## Finding the pressure that gives SrSc2NbO6 (R32) the wanted mean nearest-neighbour distance

I looked for the pressure at which SrSc2NbO6 (R32) has a mean nearest-neighbour distance of 2.0013 Å, within 0.0005 Å. The runs used PBEsol in the unnamed code. Keep in mind that the settings are limited to 0, 1.5, 3, 4.5 and 6 GPa.

I began with a run at 3 GPa. It came out at 1.9964 Å. The value so far is too low. We know that pressure usually brings the atoms closer together. So I tried 1.5 GPa next. It gives 1.9987 Å. Drawing a straight line through the last two points gives about -0.2 GPa. The closest I could run was 0 GPa, which gave 2.0010 Å. This lies within the tolerance of the target. The search took three runs.